### Finding the biaxial strain in the (0001) plane that gives W4Se7S (P3m1) a chosen minimum direct gap

At which biaxial strain in the (0001) plane does the minimum direct gap of W4Se7S (P3m1) reach 1.207 eV, within 0.030 eV? Calculations with rev-vdW-DF2 in CP2K 2026.2 answer this. All structures were first relaxed with PBE+D3(BJ). The values were then calculated on these structures. Calculations are available only at -2, -1, 0, +1 and +2 %.

The first run is made at 0 %. The result is 1.117 eV.

The result is too low. A second run at +2 % shows the direction. It gives 0.874 eV.

The last two runs define a straight line. It meets the target at about -0.7 %. The next run is at -1 %, the nearest setting. The result is 1.264 eV.

No available setting met the tolerance. The target of 1.207 eV lies between the results for -1 % and 0 %, but neither is close enough. The closer result came from -1 %, with 1.264 eV. A straight line between the two results reaches 1.207 eV at about -0.6 %.

A full list of the runs follows. The table keeps the order in which they were made.

```
strain (%)  minimum direct gap (eV)
0                             1.117
2                             0.874
-1                            1.264
```